**Which of the crystals that contain copper comes closest to the wanted band gap**

This search runs through 10 crystals that contain copper to find a band gap of 1.63 eV, allowing 0.05 eV. Calculations with SCAN0 in VASP 6.6.1 are done for one crystal at a time. Relaxation of the structures was done separately, with HSE06, before the present calculations.

The candidates and their known mean atomic masses are listed here.

| candidate | structure | mean atomic mass (u) |
|---|---|---|
| CuAgHgSiSe4 | I-4 | 89.50 |
| Al2CuAgTe4 | P1 | 91.97 |
| CdCu2GeS4 | P1 | 55.05 |
| GaCuS2 | I-42d | 49.35 |
| GaCd2CuS4 | I-42m | 60.79 |
| CdCu2GeS4 | Aem2 | 55.05 |
| CdCu2GeS4 | I-42m | 55.05 |
| CdCu2GeS4 | I-4 | 55.05 |
| ZnCuAgSiSe4 | I-4 | 72.60 |
| MgCuAgSiSe4 | I-4 | 67.46 |

Previous results for crystals that contain copper relate the two properties. Those with a higher mean atomic mass mostly have a smaller band gap, and this directs the choice.

The first candidate is GaCuS2. Its band gap comes out as 3.08 eV.

This is too high, so a crystal with a higher mean atomic mass is next: Al2CuAgTe4, with 91.97 u. It gives 1.60 eV.

This is the crystal sought. The search ends after two runs.